## A target band gap among crystals that contain nitrogen

The runs below search 11 crystals that contain nitrogen for one with a band gap of 2.72 eV, within 0.20 eV. Candidates are taken in turn, and each is calculated with revPBE in Quantum ESPRESSO 7.5. Earlier calculations give the mean nearest-neighbour distance of each candidate, and these values are listed in the following table.

```
candidate,structure,mean nearest-neighbour distance (Å)
ZrN,rock salt,2.30
VN,rock salt,2.07
BN,zinc blende,1.57
NbN,rock salt,2.22
GaN,wurtzite,1.98
GaN,rock salt,2.14
ScAl5N6,R32,1.94
B2AsN,P-4m2,1.79
MgSiN2,Pna2_1,1.84
TiNbCN,P3m1,2.21
GaAlN2,P3m1,1.93
```

Among crystals that contain nitrogen, earlier results indicate that a larger mean nearest-neighbour distance mostly goes with a smaller band gap, so the search was steered by the mean nearest-neighbour distance of each candidate.

The search starts with ZrN, whose band gap comes out at 0.00 eV. Being below the target, this calls for a smaller mean nearest-neighbour distance. The next candidate is therefore ScAl5N6, whose mean nearest-neighbour distance of 1.94 Å leads to 2.78 eV. This crystal is therefore the one the search was looking for, found after two runs.